Question: which pressure gives Ba2TaSbO6 (Fm-3m) a minimum direct gap of 1.262 eV, to within 0.040 eV? Runs with VASP at the LDA level settle it. Runs are available only at 0, 2.5, 5 and 10 GPa.

At 0 GPa, the starting value is 1.530 eV. With the first run at an extreme setting and its value too high, the search can only continue to one side. 2.5 GPa gives 1.435 eV.

From a straight line through the last two runs, the estimate is 7.1 GPa. The run at 5 GPa, nearest to it, gives 1.341 eV. Still short of the target after the last step, we go further to 10 GPa, which yields 1.158 eV. The search ends without a match. The target, 1.262 eV, lies between the results for the neighbouring settings 5 GPa and 10 GPa, yet both miss it by more than the tolerance. 5 GPa comes closest, at 1.341 eV. Linear interpolation puts the target near 7.2 GPa.